## Finding the pressure at which Mg (hcp) reaches a target melting point

Calculations with r2SCAN in VASP were used to determine the pressure at which Mg (hcp) attains a melting point of 1170.51 K, within 20.00 K. Melting was simulated with a machine-learned potential, and the result corrected to r2SCAN. Only the settings 0, 2, 4 and 8 GPa are accessible in the present set of runs.

Starting from 8 GPa, we obtain 1519.69 K. 2 GPa was tried next, because the first run, made at the end of the range of settings, gave a value that was too high and left candidates on one side only. It gave 1183.66 K. The result agrees with the target of 1170.51 K within the tolerance, so the search stopped here.